Finding the biaxial strain in the (0001) plane that gives V2SiS2N2 (P-6m2) a chosen volume per atom

The aim is to find the biaxial strain in the (0001) plane at which V2SiS2N2 (P-6m2) has a volume per atom of 11.202 Å³, within 0.020 Å³. The runs use r2SCAN+rVV10 in VASP. Calculations are available only at -2.4, -1.6, -0.8 and 0 %.

The first run is made at 0 %. The result is 11.492 Å³. The result so far was too high. Since stretching a crystal usually gives it more volume, the next run used -1.6 %. It gave 11.194 Å³. The result lies within the tolerance. No further runs were needed.